Searching among selenium-doped crystals that contain sulfur for a target gap between filled and empty levels

The target is a gap between filled and empty levels of 0.531 eV, within 0.020 eV, among 12 selenium-doped crystals that contain sulfur. Calculations with rev-vdW-DF2 in VASP were done for one candidate at a time. The table below lists the distance to the site's neighbours of each candidate, taken from earlier calculations.

```
candidate,crystal structure,defect,mean distance to neighbours (Å)
WMoTe3S,P3m1,"Se-doped, cell of 24 atoms",2.541
SbSI,Pnma,"Se-doped, cell of 24 atoms",2.788
Mo4Te5S3,Pm,"Se-doped, cell of 24 atoms",2.545
MoTeS,P-6m2,"Se-doped, cell of 24 atoms",2.574
PtSnS4,P3m1,"Se-doped, cell of 24 atoms",2.513
WMoTe2S2,P-6m2,"Se-doped, cell of 24 atoms",2.575
ZrSnS4,P2/m,"Se-doped, cell of 24 atoms",2.732
BiSI,Pnma,"Se-doped, cell of 24 atoms",2.944
BiSBr,Pnma,"Se-doped, cell of 24 atoms",2.943
WMoTeS3,P3m1,"Se-doped, cell of 24 atoms",2.555
WMo3S8,Pmm2,"Se-doped, cell of 24 atoms",2.532
SnSb2Te2S2,R3m,"Se-doped, cell of 28 atoms",2.804
```

Previous results indicate that, for selenium-doped crystals that contain sulfur, those with a larger distance to the site's neighbours tend to have a smaller gap between filled and empty levels. I used this to select the candidates.

I began with Se-doped SbSI, which gives 0.000 eV.

The value is below the target, so the next candidate has a smaller distance to the site's neighbours. This is Se-doped PtSnS4 (2.513 Å), which gives 0.596 eV.

Based on a straight line through the last two results, the distance to the site's neighbours needed is about 2.543 Å. The closest remaining candidate is Se-doped Mo4Te5S3 (2.545 Å), giving 0.541 eV.

Se-doped Mo4Te5S3 comes out at 0.541 eV, which meets the target of 0.531 eV, so three runs were enough.